**Which pressure gives the target mean nearest-neighbour distance for CdSe (wurtzite)**

The target was a mean nearest-neighbour distance of 2.592 Å for CdSe (wurtzite), with a tolerance of 0.005 Å, and the setting to find was the pressure. All runs used r2SCAN+D4 in VASP 6.6.1. Runs were possible at 0, 2, 4, 6 and 8 GPa and at no other settings.

My first run was at 0 GPa. It gave 2.649 Å. The result so far was too high, and pressure usually brings the atoms closer together. That pointed to 4 GPa as the next setting, which gave 2.593 Å. That matched the target of 2.592 Å within the tolerance, so I stopped.